### Search over biaxial strain in the (11-20) plane for a target band gap of GeTe (R3m)

The question addressed was at what biaxial strain in the (11-20) plane the band gap of GeTe (R3m) would be 0.30 eV, with a tolerance of 0.01 eV. It was answered by a series of PBEsol calculations in GPAW 26.7.0. The calculations were restricted to 0, +1, +2 and +3 %, and no other settings were available.

The initial setting was 0 %, for which 0.37 eV was obtained.

Because the opening run sat at an extreme of the range and its result exceeded the target, the search continued from the one side left open. Setting +2 % was tried next and yielded 0.23 eV.

A linear estimate put the target at approximately +1.0 %. The closest setting that could be used was +1 %, where the result was 0.30 eV.

This met the target of 0.30 eV within the tolerance, and no further runs were made.